Reaching a chosen Fermi velocity in LaS (rock salt) by adjusting the biaxial strain in the (001) plane

Using FLEUR MaX-R8.1 at the WC level, we search for the biaxial strain in the (001) plane that brings the Fermi velocity of LaS (rock salt) to 7.21 ×10⁵ m/s within 0.02 ×10⁵ m/s. The structures used here come from relaxations with PBEsol. Within this study, simulations are restricted to -2, -1, 0, +1 and +2 %.

At -1 %, the initial calculation yields 7.17 ×10⁵ m/s. This is too low, and one run does not indicate the direction, so a second run at -2 % follows. It gives 7.27 ×10⁵ m/s. Since neither -2 % nor -1 % gives a result within the tolerance, no setting is found, even though these neighbours bracket the target of 7.21 ×10⁵ m/s. The closest is -1 %, at 7.17 ×10⁵ m/s. By linear interpolation, the target corresponds to about -1.4 %.